**Solution: picking one of the crystals that contain scandium with a set transverse speed of sound**

Sought is a crystal among 11 crystals that contain scandium whose transverse speed of sound lies within 0.09 km/s of 3.38 km/s. Calculations use MACE-MPA-0 in MACE, one candidate after another. Each candidate's mean atomic mass is listed here:

```
candidate	structure	mean atomic mass (u)
YScAlN3	Pm	33.81
ScAl2InN4	Pm	33.72
ScRe6Ge6	P6/mmm	122.92
ScTaGa2Ni2	Pmc2_1	80.46
Li2ScInS4	P222_1	37.74
ScSe	rock salt	61.96
YScN2	P4/nmm	40.47
Sc2N	I4_1/amd	34.64
Sc3InO6	R3	34.57
YScGa2O6	P2_1/c	36.93
CaScSi	P4/nmm	37.71
```

Earlier results for crystals that contain scandium show that those with a higher mean atomic mass mostly have a lower transverse speed of sound. This guides the choice of the next candidate.

The search begins with Li2ScInS4, which gives 2.36 km/s. Below the target: a lower mean atomic mass is needed, and YScAlN3, at 33.81 u, gives 4.28 km/s. The result lies above the target, so YScGa2O6, whose mean atomic mass is higher at 36.93 u, is tried. It gives 3.44 km/s. This is the crystal that was looked for, so the search ends here.